### Finding the biaxial strain in the (001) plane that gives VCr2As2I2 (C2/m) a desired volume per atom

At which biaxial strain in the (001) plane does the volume per atom of VCr2As2I2 (C2/m) come to 22.84 Å³, within 0.06 Å³? We settle this by calculations with SevenNet-0 in SevenNet 0.13.0. Calculations are available only at the following settings: -2, -1, 0, +1 and +2 %.

We begin at 0 % and obtain 23.17 Å³. With the result too high, we can rely on a simple physical fact: stretching a crystal usually gives it more volume. The setting that this suggests next is −1 %, and it gives 22.86 Å³. Since this agrees with 22.84 Å³ within the tolerance, the search is complete after two runs.